For Mg3HgO4 (Cmmm), I searched for the biaxial strain in the (100) plane that gives a band gap of 0.864 eV, within 0.010 eV. The runs used revPBE in FLEUR MaX-R8.1. The structures were not relaxed with the method used here. That step was done with PBE. At the moment the only settings I can compute are -2.25, -1.5, -0.75 and 0 %.

The first run, at −0.75 %, gives 0.786 eV. That is too low. One run doesn't show which way to go, so I made a second one at −2.25 %. It gives 0.947 eV. A straight line through the last two runs reaches the target at about −1.48 %. The nearest available setting is −1.5 %, which gives 0.862 eV. That is within the tolerance, so the search stops here.